To see where the band gap of Al2O3 (R-3c) comes to 6.42 eV within 0.04 eV, I varied the biaxial strain in the (0001) plane and calculated each case with optB88-vdW in SIESTA. Of all the settings, only -3.6, -2.4, -1.2 and 0 % are open to me for runs.

The first calculation was at 0 %. It came out at 5.83 eV.

The value from my first run was too low, and that run had used the last setting available in that direction. That left one side only, so I tried -1.2 % and got 6.13 eV.

From a linear estimate based on the last two results, the target should lie near -2.4 %. I ran the closest available setting, -2.4 %, and got 6.34 eV.

The last step went the right way but not far enough, so I went on to -3.6 %. It gave 6.53 eV.

I could not find a setting within the tolerance. The target, 6.42 eV, lies between what I got for -3.6 % and for -2.4 %, which are next to each other in the list. -2.4 % is closer, with 6.34 eV, and linear interpolation suggests the target would be reached near -2.9 %.